Required biaxial strain in the (0001) plane for a given volume per atom of ZrC (P6_3mc)

Goal: find the biaxial strain in the (0001) plane that brings the volume per atom of ZrC (P6_3mc) to 15.87 Å³ within 0.01 Å³, using PBEsol calculations in VASP 6.6.1. The settings open to me are -3, -2, -1 and 0 %. Nothing in between can be run.

At 0 % the result is 15.93 Å³. The value so far is too high. Since stretching a crystal usually gives it more volume, I moved to -2 %, which gave 15.79 Å³.

A linear estimate from the last two points puts the target near -0.9 %. I ran the closest setting, -1 %, and got 15.88 Å³. This value is acceptable, and I stopped the search.